Which of the 12 crystals that contain niobium has an elastic constant C11 within 10.00 GPa of 192.58 GPa? I calculated the candidates in turn with PET-OMAD-S, using UPET.

Earlier calculations provide the formation energy for every candidate, as shown in the following table.

| candidate | structure | formation energy (eV/atom) |
|---|---|---|
| YNb | WC type | 0.483 |
| TaNbCN | P4/mmm | -0.898 |
| Ti2Nb4C3 | P-3m1 | -0.606 |
| Ta3Nb | P4/mmm | 0.001 |
| TaNbN | P4/nmm | -0.865 |
| TiTaNbAl5 | P4/mmm | -0.309 |
| Ta3NbV2N6 | P321 | -1.238 |
| Ti5NbC3 | P31m | -0.693 |
| NbZn3 | Cu3Au type | -0.183 |
| Zr2NbCN2 | P3m1 | -1.487 |
| NbRhPb | half-Heusler | -0.159 |
| NbW2CN2 | P-6m2 | -0.698 |

Earlier results for crystals that contain niobium show that those with a higher formation energy mostly have a lower elastic constant C11, and this is used to guide the choice of candidates.

1. Starting with Ta3NbV2N6, the result is 476.71 GPa.
2. That is too high, so the next candidate should have a higher formation energy: NbZn3, at -0.183 eV/atom. It gave 204.38 GPa.
3. Draw a straight line through the last two points. It reaches the target at a formation energy of roughly -0.137 eV/atom. NbRhPb, at -0.159 eV/atom, is the closest match left. It gives 205.95 GPa.
4. Contrary to the expected trend, NbRhPb took the result further from the target. The formation energy alone does not decide the outcome. Since the result is above the target, I chose a crystal with a higher formation energy, namely Ta3Nb (0.001 eV/atom), which gave 198.66 GPa.

The result agrees with 192.58 GPa, which identifies this crystal as the one sought.